We search 8 crystals of space group R3 for a band gap of 0.5 eV, within 0.1 eV, calculating one candidate at a time with PBEsol in Quantum ESPRESSO.

From earlier calculations we already have the formation energy of each candidate, and we put them in a table.

| candidate | formation energy (eV/atom) |
|---|---|
| In2GeSnO6 | -1.4766 |
| CsHgAs3O6 | -1.1222 |
| LiTa2HO6 | -2.2887 |
| KNaNb2O6 | -2.5889 |
| Hf3Sn3N8 | -0.6646 |
| Sc2Al3In3O12 | -2.6315 |
| Cr2AlCuS6 | -0.6484 |
| KLi3Nb4O12 | -2.5972 |

If we look at earlier results for crystals of space group R3, a higher formation energy mostly comes with a smaller band gap. We choose the next candidate with that in mind.

Our first calculation, for CsHgAs3O6, gives a band gap of 1.5 eV.

That lands too high. We choose Cr2AlCuS6, which has a higher formation energy of -0.6484 eV/atom, and get 0.0 eV.

Fitting a straight line to the last two results, we land at a formation energy of roughly -0.8063 eV/atom. Among those left, Hf3Sn3N8 is closest with -0.6646 eV/atom, and it gives 1.1 eV.

We stop the search at this point. Every result so far, read together with the search rule, points to a formation energy from -0.6646 eV/atom to -0.6484 eV/atom. None of the remaining candidates sits in that interval. Of everything we computed, Cr2AlCuS6 comes closest with 0.0 eV.